The thickness of a film with (001) faces required for a given electron affinity of MgO (rock salt)

The electron affinity of MgO (rock salt) depends on the thickness of a film with (001) faces. The setting at which it reaches 1.53 eV, within 0.01 eV, is located here by calculations with PBE+D3(BJ) in VASP 6.6.1. Calculations can be performed only at the following settings: 6.3, 8.4, 10.5 and 12.6 Å.

A first calculation at 10.5 Å yields 1.56 eV. This is too high. Since a single run does not show in which direction to proceed, a second run is made at 12.6 Å. It gives 1.53 eV. The result is thus close enough to the target, and the search is complete after two runs.